We sought which of 10 crystals of space group I4_1/amd has a density of 6.912 g/cm³, within 0.100 g/cm³, calculating the density one candidate at a time with SevenNet-l3i5 in SevenNet.

For every candidate, the mean atomic mass was available beforehand and is given below.

```
candidate  mean atomic mass (u)
Cu2SiO4                      31
Si                           28
CeSnO4                       54
HfSiO4                       45
Sn                          119
MgZnO2                       30
PdS2                         57
W2N                         127
SrSi2                        48
BSbO4                        33
```

Since earlier results for crystals of space group I4_1/amd show that a higher mean atomic mass mostly goes with a higher density, the candidates are chosen with this in mind.

Calculated first, BSbO4 has a density of 5.863 g/cm³. As the result is too low, HfSiO4 was taken next because of its higher mean atomic mass, 45 u, and it gives 6.819 g/cm³. This matches the target of 6.912 g/cm³ within the tolerance, so this crystal is the one in question.